To pin down the thickness of a film with (11-20) faces at which MgZnSeS (P3m1) had an electron affinity of 3.1 eV, within 0.1 eV, a series of LDA runs was made in SIESTA 5.4.2. Only a fixed set of settings was available for the simulations: 4, 8.1, 12.1 and 16.1 Å.

At 12.1 Å, the starting point, the result was 3.6 eV. Too high, and with only one point the direction was unknown. A second run at 16.1 Å gave 3.7 eV. That step went the wrong way, so the next run was at 8.1 Å, on the other side. It gave 3.5 eV. The result moved toward the target without reaching it, so the search continued to 4 Å, which gave 3.2 eV. This result fell within the tolerance, so no further runs were needed. In all, the search took four runs.